The question is at which share of Ga replaced by Al the density of Ga2HgSe2 (R-3m) reaches 5.67 g/cm³, within 0.06 g/cm³. Calculations with r2SCAN in the unnamed plane-wave code answer it. Runs are available only at the following settings: 0, 25, 50, 75 and 100 %.

The first run, at 50 %, gives 5.42 g/cm³. The result is too low. A second point is needed to find the direction. At 0 % the value is 5.98 g/cm³. A straight line through the two latest points reaches the target at roughly 28 %. The setting 25 % comes closest. The run there gives 5.70 g/cm³. This value counts as a match for the target of 5.67 g/cm³. The search ends here.